Here we search for the biaxial strain in the (001) plane that gives Zn13Fe (C2/m) a density of 7.75 g/cm³, within 0.01 g/cm³. Each run is a calculation with PBEsol in GPAW 26.7.0. For this question, the runs are limited to 0, +0.5, +1 and +1.5 %. Other settings cannot be computed here.

The calculation at +0.5 % comes first and gives 7.78 g/cm³. So far the value is too high. Here some physics helps: stretching a crystal usually lowers its density. Following that, we try +1 % and get 7.74 g/cm³. That meets the target: at +1 %, the value is 7.74 g/cm³. We needed two runs to get here.